To find which of 12 films with (11-20) faces that contain sulfur has an ionisation energy of 5.576 eV within 0.030 eV, I calculated the candidates one by one using the unnamed code at the r2SCAN level.

For each candidate, the band gap was already available from earlier calculations. These values are as follows.

```json
[
  {"candidate": "Mg2Hg2SeS3(11-20)", "crystal structure": "R3m", "film": "8.4 Å", "band gap (eV)": 2.00},
  {"candidate": "InCdSbS(11-20)", "crystal structure": "R3m", "film": "4.4 Å", "band gap (eV)": 2.26},
  {"candidate": "Hg2SeS(11-20)", "crystal structure": "P3m1", "film": "10.6 Å", "band gap (eV)": 0.81},
  {"candidate": "CdHgTeS(11-20)", "crystal structure": "R3m", "film": "6.7 Å", "band gap (eV)": 1.28},
  {"candidate": "MgCdS2(11-20)", "crystal structure": "P3m1", "film": "8.1 Å", "band gap (eV)": 3.00},
  {"candidate": "Zn2Cd3Te3S2(11-20)", "crystal structure": "R3m", "film": "8.5 Å", "band gap (eV)": 1.96},
  {"candidate": "CdS(11-20)", "crystal structure": "wurtzite", "film": "4.2 Å", "band gap (eV)": 2.75},
  {"candidate": "Mg4Se3S(11-20)", "crystal structure": "P-6m2", "film": "4.5 Å", "band gap (eV)": 3.23},
  {"candidate": "CuInS2(11-20)", "crystal structure": "P6_3/mmc", "film": "9.8 Å", "band gap (eV)": 1.32},
  {"candidate": "Zn4SeS3(11-20)", "crystal structure": "P3m1", "film": "3.8 Å", "band gap (eV)": 3.54},
  {"candidate": "MgZn4SeS4(11-20)", "crystal structure": "R3m", "film": "3.9 Å", "band gap (eV)": 3.17},
  {"candidate": "Cd3Hg2Se2S3(11-20)", "crystal structure": "R3m", "film": "6.4 Å", "band gap (eV)": 1.52}
]
```

In earlier results for films with (11-20) faces that contain sulfur, those with a larger band gap mostly had a higher ionisation energy. I relied on this when choosing the next candidate.

I began with Zn4SeS3(11-20), which gave 6.468 eV.

To bring the value down, I chose CuInS2(11-20), whose band gap is smaller at 1.32 eV. Its result was 5.630 eV.

I estimated the required band gap at about 1.18 eV with a straight line through the last two points. CdHgTeS(11-20), at 1.28 eV, was the closest match left and gave 5.605 eV.

Its value matches the target of 5.576 eV within the tolerance, so this is the crystal I was looking for.